Step by step: setting the in-plane stress of Fe3Pt (Cu3Au type) with the biaxial strain in the (001) plane

We look for the biaxial strain in the (001) plane at which Fe3Pt (Cu3Au type) has an in-plane stress of -1.4 GPa. A result within 0.2 GPa of this counts as a match. All runs use MACE-MPA-0 in MACE. To answer this, we work with a short list of settings: -2.4, -1.2, +1.2 and +2.4 %. No other settings can be used for the runs.

The search starts at +2.4 %, where the result is 0.8 GPa. At this point the result is too high. Here a basic fact helps us: more stretching needs more tensile stress. Following it, we choose -1.2 % for the next run and obtain -1.4 GPa. This is close enough to the target of -1.4 GPa, so the search ends after two runs.